## Selection of a crystal from crystals of space group Imm2 that contain platinum for a set density of states near the Fermi level

The question addressed was which of 8 crystals of space group Imm2 that contain platinum would have a density of states near the Fermi level of 0.290 states/eV per atom with a tolerance of 0.030 states/eV per atom. Calculations with r2SCAN in VASP were performed on one candidate at a time. Before these calculations, the structures were relaxed with PBEsol. The candidates are listed below together with their mean atomic mass, which was known in advance.

\begin{tabular}{lr}
\hline
candidate & mean atomic mass (u) \\
\hline
FeCoPt & 103.29 \\
NiPtMo & 116.57 \\
PtRu3 & 124.57 \\
CoNiPt & 104.24 \\
VNiPt & 101.57 \\
CoNi2Pt2 & 113.30 \\
AlCuPt & 95.20 \\
NiPtRuSi6 & 58.15 \\
\hline
\end{tabular}

Earlier work on crystals of space group Imm2 that contain platinum had shown a general tendency for a higher mean atomic mass to accompany a higher density of states near the Fermi level, and the search followed this tendency.

For NiPtRuSi6, the first candidate, the calculated density of states near the Fermi level was 0.232 states/eV per atom. As the value fell short of the target, the next candidate was AlCuPt, whose mean atomic mass was higher at 95.20 u. The result was 0.272 states/eV per atom. At 0.272 states/eV per atom, the result for AlCuPt met the target of 0.290 states/eV per atom. In total, two runs had been made.